The task is to find, among 12 crystals of three elements, a crystal with an electronic permittivity of 8.82. The tolerance is 0.20. The calculations use PBEsol in Quantum ESPRESSO, one candidate at a time. The structures used here were not relaxed with the same method. Their relaxation had been done with PBE.

We already have the band gap of each candidate from earlier calculations. The values are as follows.

<table>
<tr><th>candidate</th><th>structure</th><th>band gap (eV)</th></tr>
<tr><td>ZrSiO4</td><td>I-4m2</td><td>3.29</td></tr>
<tr><td>ScAlN2</td><td>P3m1</td><td>3.07</td></tr>
<tr><td>NaNbO3</td><td>R3m</td><td>2.39</td></tr>
<tr><td>Li2ZrF6</td><td>P-31m</td><td>6.68</td></tr>
<tr><td>ScInN2</td><td>P3m1</td><td>1.34</td></tr>
<tr><td>ScGaN2</td><td>P3m1</td><td>2.01</td></tr>
<tr><td>ZrHfO4</td><td>P-4m2</td><td>4.22</td></tr>
<tr><td>PbTiO3</td><td>P4mm</td><td>1.91</td></tr>
<tr><td>SiGeO4</td><td>F-43m</td><td>4.08</td></tr>
<tr><td>Al3AsP2</td><td>P3m1</td><td>1.25</td></tr>
<tr><td>ScBN2</td><td>P3m1</td><td>2.00</td></tr>
<tr><td>NaHO</td><td>Cmcm</td><td>2.76</td></tr>
</table>

Within crystals of three elements, crystals with a larger band gap mostly show a lower electronic permittivity. This comes from earlier results. It guides which candidate we try.

Li2ZrF6 is the first candidate. It gives an electronic permittivity of 2.34. The value is too low. We therefore choose a crystal with a smaller band gap. That crystal is ScGaN2, with 2.01 eV. It gives 6.70. This is below the target. A smaller band gap should help. Al3AsP2 has a band gap of 1.25 eV, and its result is 8.80. The result lies within the tolerance. So this is the crystal sought.